The question is at which pressure the band gap of Zn2Al3InO8 (R-3m) comes to 2.96 eV, within 0.02 eV. It is settled by PBEsol calculations run in GPAW 26.7.0. Possible settings: 0, 4, 8 and 12 GPa only.

First run at 0 GPa gives 2.74 eV. Result too low at the extreme setting used first. Only one side is left to try, starting with 4 GPa: 2.85 eV. Following a straight line through the last two runs, about 8.0 GPa should hit the target. At 8 GPa, the nearest setting available, the result is 2.95 eV. This is within the tolerance, so the search ends.

Runs described so far, listed in the order made:

```
pressure (GPa)  band gap (eV)
0                        2.74
4                        2.85
8                        2.95
```